A search for minimum direct gap among crystals that contain chromium

This search uses SCAN in VASP to calculate the minimum direct gap of 8 crystals that contain chromium, one at a time, until one comes to 0.635 eV within 0.100 eV. Structure relaxation was done separately, with PBEsol, ahead of the calculations reported here.

Each candidate's mean atomic mass is already available. Here they are.

| candidate | mean atomic mass (u) |
|---|---|
| Mg2CrWO8 (Amm2) | 34 |
| CrW2MoO12 (Imm2) | 44 |
| Mg2CrMoO8 (Amm2) | 27 |
| CrWMoTeO12 (P4) | 41 |
| CrAlWN3 (R32) | 51 |
| Mg2CrSeO8 (Amm2) | 26 |
| Mg2CrSO8 (Amm2) | 22 |
| Cr2AgBiO8 (I-4) | 46 |

For crystals that contain chromium, earlier data suggest the mean atomic mass and the minimum direct gap mostly move in opposite directions: a higher mean atomic mass usually means a smaller minimum direct gap. This steers the search. First up is Mg2CrWO8, which gives 2.845 eV. The result is above the target. Moving to a higher mean atomic mass, we try CrAlWN3 (51 u), which gives 0.695 eV. That matches 0.635 eV closely enough, so this crystal is the one.